One candidate at a time, the longitudinal speed of sound of 12 crystals of three elements is calculated with PBEsol in the unnamed plane-wave code until one comes to 5.1 km/s, within 0.1 km/s.

The following table gives the known mean atomic mass of every candidate.

```
candidate  structure  mean atomic mass (u)
GaAlP2           R3m                    40
Ca3GeS          Pnma                    45
NbVO4         I4_1md                    35
GaIn3As4        P3m1                    89
SrGa2Pt3      P6/mmm                   135
PdPtSn2        P-3m1                   135
Zn2SnS3        P-3m1                    58
AlNiPt          I4mm                    94
Zr4Si7Ge          Cm                    53
ZrNiGe2       P4/nmm                    74
Hg3PbS4        P-43m                   117
AgGaS2         I-42d                    60
```

Among crystals of three elements, a higher mean atomic mass mostly goes with a lower longitudinal speed of sound, according to earlier results. The search uses this.

1. First calculated: GaIn3As4, at 4.1 km/s.
2. Since the value is below the target, a candidate with a lower mean atomic mass follows: AgGaS2, at 60 u. Result: 4.6 km/s.
3. To bring the value up, Ca3GeS is taken next, with a lower mean atomic mass of 45 u. It gives 5.1 km/s.

The target value 5.1 km/s is met by this crystal, and the search stops.